**Finding the pressure that gives AlCuO2 (P6_3/mmc) a specified volume per atom**

At which pressure does the volume per atom of AlCuO2 (P6_3/mmc) come to 9.63 Å³, within 0.04 Å³? Calculations with SevenNet-0, carried out in SevenNet, are used to answer this. Only the settings 0, 5, 10 and 15 GPa are available for the runs.

The search begins at 15 GPa, where the result is 9.41 Å³. With the value too low, the choice of the next setting follows from physics: pressure lowers the volume per atom. The run at 5 GPa gives 9.91 Å³. A straight line through the last two runs reaches the target at about 10.6 GPa. The nearest available setting is 10 GPa, which gives 9.65 Å³. The result agrees with the target of 9.63 Å³ within the tolerance, so the search is complete after three runs.

The runs described above are listed in the table below, in the order in which they were carried out.

```json
[
  {"pressure (GPa)": 15, "volume per atom (Å³)": 9.41},
  {"pressure (GPa)": 5, "volume per atom (Å³)": 9.91},
  {"pressure (GPa)": 10, "volume per atom (Å³)": 9.65}
]
```